# Screening crystals that contain bismuth by their elastic constant C44

In this example we search among 8 crystals that contain bismuth. The goal is an elastic constant C44 of 29.93 GPa, within 0.50 GPa. We run PBE calculations in VASP, one candidate after another. Earlier calculations give the formation energy of each candidate. The table below lists these values.

```
candidate             formation energy (eV/atom)
YRuBi (half-Heusler)                      -0.258
KBiO2 (R-3m)                              -1.306
Al3BiSbP (P3m1)                           -0.145
YCd4BiO4 (P4/mmm)                         -1.181
TlBiTe2 (R-3m)                            -0.312
Sr6BiSbN2 (Fm-3m)                         -0.899
TaCd2BiO6 (R-3)                           -1.715
BaLiBi (P-62m)                            -0.801
```

Earlier work on crystals that contain bismuth gives us a hint. If the formation energy is higher, the elastic constant C44 is mostly lower. We follow this hint when choosing. Our first choice is BaLiBi. For it we obtain 22.77 GPa. The value lies below the target. The next candidate should have a lower formation energy. YCd4BiO4 has -1.181 eV/atom, and it gives 25.99 GPa. A straight line through the last two results puts the target at a formation energy of about -1.646 eV/atom. Of the remaining candidates, TaCd2BiO6 comes nearest (-1.715 eV/atom), and it gives 60.50 GPa. A linear estimate from the last two results places the target near a formation energy of -1.242 eV/atom. The closest remaining candidate is KBiO2, at -1.306 eV/atom, giving 30.25 GPa. The result for KBiO2 is 30.25 GPa. That lies within the tolerance. The search ends here.